Locating the biaxial strain in the (100) plane at which CsRbFe4As4 (Cmmm) attains a target volume per atom

For CsRbFe4As4 (Cmmm), the biaxial strain in the (100) plane required for a volume per atom of 20.6 Å³ within 0.1 Å³ is located by successive PET-OMat-S runs in UPET. Calculations are available only at the following settings: -3.6, -2.4, -1.2 and 0 %.

The first setting, 0 %, yields 21.8 Å³.

The result so far is too high. Given that stretching a crystal usually gives it more volume, -1.2 % is chosen next and yields 21.4 Å³.

A straight line through the last two runs reaches the target at about -3.6 %. The nearest available setting, -3.6 %, gives 20.6 Å³.

The target of 20.6 Å³ is thus reached within tolerance after three runs.

All runs described above are listed below in the order performed.

| strain (%) | volume per atom (Å³) |
|---|---|
| 0 | 21.8 |
| -1.2 | 21.4 |
| -3.6 | 20.6 |